The question was at which strain along [100] under uniaxial stress the volume per atom of Ta2WGe6 (C222) would come to 15.670 Å³, with a tolerance of 0.020 Å³. Calculations with PBE in GPAW were used to answer it. The available settings were -4.5, -3, -1.5 and 0 %, and no runs were made at other values.

The search began with a run at 0 % and a result of 16.091 Å³. Because stretching a crystal usually gives it more volume, a value that was too high pointed towards -3 %. The run at -3 % gave 15.806 Å³. From the last two runs, a linear estimate placed the target near -4.4 %. We used the closest available setting, -4.5 %, and obtained 15.677 Å³. With this result inside the tolerance, the search was complete after three runs.